At which biaxial strain in the (001) plane does the volume per atom of Ti2WMoSi4 (Pm) come to 14.944 Å³, within 0.020 Å³? This is answered by PBE calculations carried out in GPAW. Only 0, +1, +2 and +3 % are supported as settings for new runs.

The calculation at +3 % yields 15.107 Å³. It is known that stretching a crystal usually gives it more volume. With the current value too high, +1 % was therefore chosen next, and 14.775 Å³ was obtained.

A straight line through the last two runs reaches the target at about +2.0 %. The nearest available setting is +2 %, which gives 14.938 Å³. Since the target is reached within the tolerance, the search is complete.